**Picking a crystal with a given formation energy from crystals that contain niobium**

This search goes through 13 crystals that contain niobium to find one with a formation energy of -0.30 eV/atom, within 0.07 eV/atom. The formation energy is calculated for one candidate at a time, using PBE in Quantum ESPRESSO 7.5. From previous calculations, we already know the mean nearest-neighbour distance of every candidate. They are listed below.

```
candidate            mean nearest-neighbour distance (Å)
ZrTiNbN3 (Imm2)                                    2.178
Ti3NbN4 (Pm-3m)                                    2.149
KNb2BiO6 (P4/mmm)                                  2.188
TiNbAl4CuRu (P-4m2)                                2.729
NbP (rock salt)                                    2.535
Zr2NbN3 (Cmcm)                                     2.241
Nb3VP4 (Pmm2)                                      2.482
MgNb2SnO8 (Amm2)                                   1.927
Ti3NbSi2Ge2 (Pmmm)                                 2.612
NbBiN2Cl2 (Cmmm)                                   2.260
TaNb3CN3 (Pmm2)                                    2.200
Ti2Ta3NbC6 (C2)                                    2.196
NbAlCoNi (P4mm)                                    2.516
```

To choose among the candidates, we lean on earlier results for crystals that contain niobium. In those, a larger mean nearest-neighbour distance mostly came with a higher formation energy.

Starting with KNb2BiO6, we get -2.09 eV/atom.

The result is below the target, so we move to a larger mean nearest-neighbour distance and try TiNbAl4CuRu, at 2.729 Å. It gives -0.31 eV/atom.

This is close enough to the target of -0.30 eV/atom, so the search ends with this crystal after two runs.